Picking a crystal by its band gap from crystals of space group C2/m

The goal is a band gap of 6.46 eV, to within 0.10 eV, among 13 crystals of space group C2/m. Candidates are calculated one after another with LAK in VASP. Before the property calculations, each structure was relaxed with PBEsol.

For all candidates, the mean atomic mass is known in advance:

```
candidate   mean atomic mass (u)
Al2InN3                       35
Li2ScSbS4                     39
BaNa2SnO4                     46
Fe2PdPt                      103
Ga2O3                         37
Au3SnBi2                     188
CdPb5S6                      112
HfWN2                         98
Ti2MoSnS8                     47
Pb6Te3Se2S                   151
GeSn3O8                       46
MoAs2                         82
Mg3ZnF8                       24
```

Guide for the choice: in earlier results for crystals of space group C2/m, the band gap was mostly smaller where the mean atomic mass was higher.

Starting with GeSn3O8, the band gap comes out at 1.93 eV.

Below the target. Next is Mg3ZnF8, whose mean atomic mass is lower at 24 u, with a result of 6.49 eV.

This crystal matches the target value 6.46 eV, so the search stops after two runs.